**Matching a target elastic constant C44 within crystals that contain copper**

Goal: among 10 crystals that contain copper, one with an elastic constant C44 of 22.67 GPa, within 3.00 GPa. Candidates run one by one with AM05 in VASP. Each candidate already has a calculated mean nearest-neighbour distance, listed below.

```json
[
  {"candidate": "CdCu", "structure": "CsCl type", "mean nearest-neighbour distance (Å)": 2.718},
  {"candidate": "Mg2AlCuSe4", "structure": "I-42m", "mean nearest-neighbour distance (Å)": 2.453},
  {"candidate": "NaCu2", "structure": "cubic Laves", "mean nearest-neighbour distance (Å)": 2.670},
  {"candidate": "CuAg", "structure": "CsCl type", "mean nearest-neighbour distance (Å)": 2.632},
  {"candidate": "ZnCu", "structure": "CsCl type", "mean nearest-neighbour distance (Å)": 2.523},
  {"candidate": "ScGaCu2O4", "structure": "P-3m1", "mean nearest-neighbour distance (Å)": 1.885},
  {"candidate": "CuSe", "structure": "zinc blende", "mean nearest-neighbour distance (Å)": 2.345},
  {"candidate": "GaInCu2O4", "structure": "P-3m1", "mean nearest-neighbour distance (Å)": 1.901},
  {"candidate": "LiCu", "structure": "CsCl type", "mean nearest-neighbour distance (Å)": 2.524},
  {"candidate": "CuPd", "structure": "CsCl type", "mean nearest-neighbour distance (Å)": 2.563}
]
```

Among crystals that contain copper, a larger mean nearest-neighbour distance has mostly gone with a higher elastic constant C44 in earlier results. The choice follows this.

Run 1 is CuAg, with elastic constant C44 at 82.94 GPa. To bring the result down, GaInCu2O4 was tried, having a smaller mean nearest-neighbour distance of 1.901 Å. It gives 23.23 GPa. Done: GaInCu2O4 gives 23.23 GPa, in two runs.